For SnSiO4 (Pmn2_1), the biaxial strain in the (001) plane is sought at which the effective hole mass equals 2.093 mₑ to within 0.030 mₑ. The runs are done with vdW-DF-C09 in SIESTA 5.4.2. Runs are available only at -1, -0.5, 0, +0.5 and +1 %.

The run at 0 % comes first and gives 1.889 mₑ. Since the value is too low and its trend unknown, the next run goes to +0.5 % and gives 2.009 mₑ. A linear estimate from the last two results puts the target near +0.85 %. The closest setting is +1 %, which gives 2.142 mₑ. The target of 2.093 mₑ falls between the results of the neighbouring settings +0.5 % and +1 %. No setting lies between them, and neither result is within the tolerance. +1 % gives the closest value, 2.142 mₑ. Linear interpolation estimates the crossing at about +0.82 %.